### Choosing the thickness of a film with (001) faces for In2WO6 (P4_2/mnm) to reach a set electron affinity

This search looks for the thickness of a film with (001) faces that brings the electron affinity of In2WO6 (P4_2/mnm) to 3.53 eV, with a tolerance of 0.01 eV, using PBE calculations run in the unnamed code. The calculations are restricted to the following settings: 4.8, 9.6, 14.5 and 19.3 Å.

A first calculation at 4.8 Å gives a value of 4.25 eV. The starting setting was at one end of the range, and the value it produced is too high. This leaves only settings on one side to try. We therefore continue with 14.5 Å, which yields 3.51 eV. The target lies between the results at 4.8 Å and 14.5 Å, so the next run is at 9.6 Å, between them. It gives 3.53 eV. This lies within the tolerance, which completes the search.